**Finding the biaxial strain in the (001) plane that gives Mg2ZnCdS4 (I-42m) the wanted density**

We want the biaxial strain in the (001) plane at which Mg2ZnCdS4 (I-42m) has a density of 3.23 g/cm³, to within 0.01 g/cm³. To find it we run PBE in VASP 6.6.1 at several settings. Calculations can be done at -2.4, -1.2, 0, +1.2 and +2.4 %, and at no other setting.

A first calculation at 0 % yields 3.20 g/cm³.

The value so far is too low. Since stretching a crystal usually lowers its density, the next setting to try is -1.2 %, which gives 3.23 g/cm³.

The result lies within the tolerance, and we stop the search at this point.